Among 11 silicon-doped crystals, one with a substitution energy of 2.03 eV within 0.10 eV is sought. Candidates are calculated one after another using SevenNet-l3i5 in SevenNet.

The change in volume per atom of every candidate is known from earlier calculations and is given in the following table.

| candidate | crystal structure | defect | change in volume (%) |
|---|---|---|---|
| TiAl2 | I4_1/amd | Si-doped, cell of 24 atoms | −1.05 |
| HfNb2CN2 | P-3m1 | Si-doped, cell of 24 atoms | 3.07 |
| BaCu2AsP | I4mm | Si-doped, cell of 25 atoms | −2.32 |
| NbAl6Mo | P4/mmm | Si-doped, cell of 32 atoms | −0.32 |
| Ga7Te10 | R32 | Si-doped, cell of 34 atoms | −0.42 |
| Al2BAs3 | P3m1 | Si-doped, cell of 36 atoms | 1.97 |
| La3SbO3 | C2/m | Si-doped, cell of 28 atoms | −1.25 |
| Y2CN2O2 | P6_3/mmc | Si-doped, cell of 42 atoms | 2.08 |
| ScGa2N3 | P6_3mc | Si-doped, cell of 48 atoms | 2.31 |
| Li2PtSb | F-43m | Si-doped, cell of 32 atoms | −2.80 |
| Al5InSb3As3 | P3m1 | Si-doped, cell of 48 atoms | −1.14 |

Earlier calculations on silicon-doped crystals indicate that change in volume per atom and substitution energy mostly rise together: a larger change in volume per atom usually accompanies a higher substitution energy. The candidates are chosen accordingly.

1. For the first candidate, Si-doped NbAl6Mo, the calculation gives 0.00 eV.
2. A result below the target calls for a crystal with a larger change in volume per atom. The next candidate, Si-doped ScGa2N3 (2.31 %), gives 3.60 eV.
3. The value lies above the target. The search therefore moves to Si-doped Al2BAs3, with a smaller change in volume per atom of 1.97 %, and obtains −1.17 eV.
4. The value lies below the target. The search therefore moves to Si-doped Y2CN2O2, with a larger change in volume per atom of 2.08 %, and obtains 2.07 eV.

The result matches the target of 2.03 eV within the tolerance, so this is the crystal that was looked for.